Which of 13 films with (100) faces has an ionisation energy of 4.93 eV, within 0.08 eV? We calculate the ionisation energy for one candidate at a time, with r2SCAN in GPAW. For each candidate, earlier calculations provide the band gap. We list these values below.

```
candidate,crystal structure,film,band gap (eV)
Ga3In2Sb5(100),Imm2,4.4 Å,1.3
Cd2SeS(100),Pmn2_1,4.2 Å,2.4
SrHBr(100),P4/nmm,10.5 Å,4.3
SiGe5(100),I-4m2,"4.0 Å, H-capped",2.3
Si3GeSn2(100),Imm2,"4.1 Å, H-capped",1.5
Sr2TiSnO6(100),P4/mbm,11.3 Å,3.0
Si2Ge3Sn(100),Pmn2_1,"8.1 Å, H-capped",1.4
AlInAs2(100),Pmn2_1,8.3 Å,1.6
CdSb2(100),Pna2_1,22.7 Å,1.0
HfTiO4(100),Pmma,3.9 Å,3.2
Si3Sn(100),Pmn2_1,"4.0 Å, H-capped",2.2
HfO2(100),C2/m,12.6 Å,4.1
SiGe3(100),C2/m,"19.5 Å, H-capped",0.9
```

We draw on earlier results for films with (100) faces. In these, a larger band gap mostly means a higher ionisation energy. That steers the choice.

1. The first candidate is Si2Ge3Sn(100). Its ionisation energy comes out as 4.71 eV.
2. The result lies below the target. The next candidate needs a larger band gap. We take AlInAs2(100) (1.6 eV) and get 5.45 eV.
3. This is too high. So we pick a crystal with a smaller band gap: Si3GeSn2(100), with 1.5 eV. It gives 4.90 eV.

This crystal meets the target. No further calculation is needed.